**Tuning the mean nearest-neighbour distance of AlNi2Ag (F-43m) by pressure**

For AlNi2Ag (F-43m), the pressure that gives a mean nearest-neighbour distance of 2.57 Å, within 0.01 Å, is sought with PBE calculations in SIESTA. The search is limited to runs at 0, 3, 6 and 12 GPa.

Starting at 0 GPa gives 2.59 Å. Because pressure usually brings the atoms closer together, a value that is too high points to 3 GPa. That setting gives 2.57 Å. That meets the target of 2.57 Å within tolerance. The search stops here, after two runs.